The task is to find, among 11 crystals of space group I-4m2, one with a minimum direct gap of 0.854 eV, within 0.100 eV. Candidates are calculated one by one with PBE in GPAW. Each candidate has a known mean nearest-neighbour distance from earlier work. The values are these:

| candidate | mean nearest-neighbour distance (Å) |
|---|---|
| NaLiPdH4 | 1.86 |
| Si3GeSn2 | 2.54 |
| ZrHfTi2O8 | 1.86 |
| GeO2 | 1.78 |
| Si5Ge | 2.38 |
| MgZn2Se2S | 2.45 |
| Al2GaN3 | 1.92 |
| Al2GaP3 | 2.39 |
| LaNbSi2O8 | 1.76 |
| LaTaGe2O8 | 1.87 |
| Al2GaAs3 | 2.49 |

Earlier results for crystals of space group I-4m2 show a trend. Those with a larger mean nearest-neighbour distance mostly have a smaller minimum direct gap. This guides the choice.

1. The first candidate is Al2GaN3. Its minimum direct gap comes out at 2.943 eV.
2. The result is above the target. So the next pick is Si3GeSn2, with a larger mean nearest-neighbour distance of 2.54 Å. It gives 0.198 eV.
3. Draw a straight line through the last two results. The target falls at a mean nearest-neighbour distance of roughly 2.39 Å. Next: Al2GaP3, with 2.39 Å. It gives 1.836 eV.
4. From the last two results, a straight line gives a mean nearest-neighbour distance of about 2.48 Å. The candidate Al2GaAs3, at 2.49 Å, is nearest. It gives 1.099 eV.

After four runs, no crystal was found. The wanted crystal should have a mean nearest-neighbour distance from 2.49 Å to 2.54 Å. This follows from the results and from the rule that guided the search. None of the remaining candidates falls in that window. The nearest value came from Al2GaAs3: 1.099 eV.